Goal for ZrMo2 (cubic Laves): find the pressure at which its density reaches 9.060 g/cm³, within 0.020 g/cm³. We calculate this with LDA in VASP. The available settings are limited to 0, 2.5, 5 and 10 GPa, and the answer must be sought among these.

Starting point 0 GPa, result 8.947 g/cm³. 5 GPa is the next setting to try, since the current value is too low and pressure raises the density. It comes out at 9.151 g/cm³. From a straight line through the two latest results, the target should be near 2.8 GPa. At 2.5 GPa, the closest option, the result is 9.051 g/cm³. Good enough. At 2.5 GPa the result is 9.051 g/cm³, so we stop here after three runs.